Our candidates are 13 films with (001) faces that contain tungsten. The goal is a surface energy of 3.9 J/m², within 0.1 J/m². Each calculation uses PET-MAD-S 1.6 in UPET and covers one crystal.

The table below lists the mean nearest-neighbour distance for every candidate, taken from earlier calculations.

| candidate | crystal structure | film | mean nearest-neighbour distance (Å) |
|---|---|---|---|
| HfWO4(001) | P2_1 | 5.2 Å | 1.96 |
| ZnWO4(001) | P2/c | 10.0 Å | 1.82 |
| TaW6(001) | C2/m | 14.0 Å | 2.69 |
| WMo2Si6(001) | C222 | 6.6 Å | 2.54 |
| W3Mo4(001) | C2/m | 5.2 Å | 2.54 |
| CaWO4(001) | I4_1/a | 8.6 Å | 1.88 |
| WSi2(001) | I4/mmm | 3.9 Å | 2.51 |
| ReW2(001) | Fmmm | 13.3 Å | 2.66 |
| WMo(001) | Pmmm | 4.4 Å | 2.59 |
| BaWO4(001) | I4_1/a | 6.5 Å | 1.93 |
| WPbS4(001) | I4_1/a | 15.5 Å | 2.31 |
| WGe2(001) | I4/mmm | 4.1 Å | 2.61 |
| Nb2WMo2(001) | C2/m | 8.2 Å | 2.62 |

We can lean on earlier results for films with (001) faces that contain tungsten. In those, crystals with a larger mean nearest-neighbour distance mostly had a higher surface energy. The choice follows this trend.

Our first calculation is for CaWO4(001). It gives 0.6 J/m². This is too low, so we go to a crystal with a larger mean nearest-neighbour distance. That is TaW6(001), with 2.69 Å. Its result is 3.9 J/m². The search is over after two runs: this crystal is the one we were looking for.